# Reaching a set maximum zone-centre phonon frequency without LO shift in HfSiC2 (R3m) by changing the biaxial strain in the (0001) plane

For HfSiC2 (R3m), which biaxial strain in the (0001) plane brings the maximum zone-centre phonon frequency without LO shift to 752.8 cm⁻¹, within 0.6 cm⁻¹? We calculate it with PBE, using Quantum ESPRESSO 7.5. The available runs are at 0, +0.75, +1.5 and +2.25 % only.

The first calculation is at 0 %, and it gives 765.7 cm⁻¹. The first run used an end of the available range and gave a value above the target. Only settings on one side remain, so +1.5 % is run next. It gives 757.1 cm⁻¹. From the last two runs, a straight line gives about +2.25 %. Closest available is +2.25 %, which gives 753.1 cm⁻¹. The result matches 752.8 cm⁻¹ within the tolerance, which ends the search after three runs.